# Searching crystals that contain hafnium for a crystal with a given formation energy

For 12 crystals that contain hafnium, the formation energy is calculated with r2SCAN in VASP, candidate by candidate, until one reaches −3.677 eV/atom within 0.090 eV/atom.

The following table lists the mean nearest-neighbour distance for each candidate, taken from earlier calculations.

| candidate | mean nearest-neighbour distance (Å) |
|---|---|
| Sr2HfPbO6 (Pmm2) | 2.188 |
| KLaHf2O6 (I-42m) | 2.180 |
| HfO2 (Pnma) | 2.128 |
| Hf4N3 (I4/mmm) | 2.219 |
| Ba2SrHf2TiO9 (Cmmm) | 2.173 |
| Hf3Ga2Cu4 (P-62m) | 2.524 |
| HfO2 (rutile) | 2.079 |
| Zr2Hf2TaNbN6 (Amm2) | 2.205 |
| HfAl2PbO6 (R32) | 1.968 |
| Hf5GeN8 (R-3m) | 2.081 |
| Ba3Hf2SnO9 (P-3m1) | 2.247 |
| Hf2SO (P-6m2) | 2.426 |

The choice of candidate follows a trend from earlier results for crystals that contain hafnium: where the mean nearest-neighbour distance is larger, the formation energy is mostly higher as well.

The first run, for HfO2 (rutile), yields a formation energy of −3.892 eV/atom. The result is too low, so the next candidate has a larger mean nearest-neighbour distance: HfO2 (Pnma), with 2.128 Å. It gives −3.807 eV/atom. A straight line through the last two results puts the target at a mean nearest-neighbour distance of about 2.203 Å. Of the remaining candidates, Zr2Hf2TaNbN6 comes nearest, at 2.205 Å, and gives −1.703 eV/atom. Drawing a straight line through the last two results places the target near a mean nearest-neighbour distance of 2.133 Å. Next is Ba2SrHf2TiO9 (2.173 Å), which gives −3.644 eV/atom. The result is close enough to the target, and the search stops at this crystal.